## Tuning the density of Ta2NbN3 (P-62m) by biaxial strain in the (0001) plane

For Ta2NbN3 (P-62m) I looked for the biaxial strain in the (0001) plane that gives a density of 12.696 g/cm³, accepting a deviation of up to 0.020 g/cm³. The calculations were done with PBE in GPAW. Runs are available only at -1.5, -1, -0.5 and 0 %.

The first run, at 0 %, gives 12.599 g/cm³.

It is known that stretching a crystal usually lowers its density. The value I have is too low, so I stepped to -1 % on the appropriate side and obtained 12.809 g/cm³.

From the last two runs, a linear estimate points to about -0.46 %, so I chose -0.5 % as the nearest available setting. It gives 12.703 g/cm³.

This is close enough to the target of 12.696 g/cm³, and the search ends after three runs.